I searched 16 crystals that contain calcium for a phonon-limited resistivity at 300 K of 27.24 μΩ cm, allowing 2.00 μΩ cm. The calculations were made with PBEsol in the unnamed plane-wave code, one candidate after another.

Earlier calculations provide the Drude plasma energy for all of the candidates, which I list here.

| candidate | Drude plasma energy (eV) |
|---|---|
| CaSi (Cmcm) | 3.0 |
| CaNi2 (cubic Laves) | 3.3 |
| CaCu2Si2 (I4/mmm) | 5.9 |
| Ca3SiN (Pm-3m) | 2.9 |
| CaGe2 (R-3m) | 2.2 |
| CaIn2 (P6_3/mmc) | 2.5 |
| CaSi2 (R-3m) | 2.4 |
| CaCuO2 (P4/mmm) | 4.4 |
| CaCo2Ge2 (I4/mmm) | 3.8 |
| CaRu2P2 (I4/mmm) | 4.2 |
| Ca3MgO (Pm-3m) | 3.6 |
| Ca3SnN (Pm-3m) | 3.0 |
| CaPd2Si2 (I4/mmm) | 5.3 |
| CaCd (CsCl type) | 6.2 |
| CaPt2 (cubic Laves) | 4.8 |
| CaRh2P2 (I4/mmm) | 3.0 |

Earlier results for crystals that contain calcium show that those with a higher Drude plasma energy mostly have a lower phonon-limited resistivity at 300 K. I used this to guide the choice of candidates.

The search began with CaCd, which gave 11.04 μΩ cm. To bring the value up, the next crystal needed a lower Drude plasma energy. I took CaPt2, with 4.8 eV, and the result was 26.43 μΩ cm. This is the crystal sought. The search took two runs in total.